## Tuning the volume per atom of Co3Ni2Pd2 (R3m) by biaxial strain in the (0001) plane

For Co3Ni2Pd2 (R3m), the biaxial strain in the (0001) plane is sought at which the volume per atom equals 12.323 Å³ to within 0.020 Å³. The calculations employ EAM and were run in LAMMPS 22 Jul 2025. Calculations can be carried out only at the following settings: -1.6, -0.8, 0, +0.8 and +1.6 %.

The initial run was made at 0 % and produced 12.370 Å³. It is established that stretching a crystal usually gives it more volume. Given that the value so far is too high, the next setting to examine is −0.8 %, and its result is 12.248 Å³. Although the target of 12.323 Å³ lies between the results of the neighbouring settings −0.8 % and 0 %, neither result is within the tolerance, and the search concludes here. The closest is 0 %, with 12.370 Å³. A linear estimate between the two results puts the target near −0.31 %.